At which strain along [110] under uniaxial stress does the transverse strain of Si4GeC5 (I-4m2) reach 0.671 %, within 0.060 %? Calculations with r2SCAN+D3(BJ) in the unnamed plane-wave code answer this. We are restricted to the settings -2.4, -1.2, +1.2 and +2.4 %, since these are the only ones for which calculations can be run.

Starting at +1.2 %, we find -0.289 %. The value so far is too low. Since a crystal that is stretched in one direction usually shrinks across it, the next setting lies on the side that corrects this, and it is -1.2 %. It gives 0.309 %. A straight line through the last two points meets the target at about -2.7 %. The nearest available setting, -2.4 %, yields 0.637 %. The target of 0.671 % is thus met within the tolerance, and the search ends.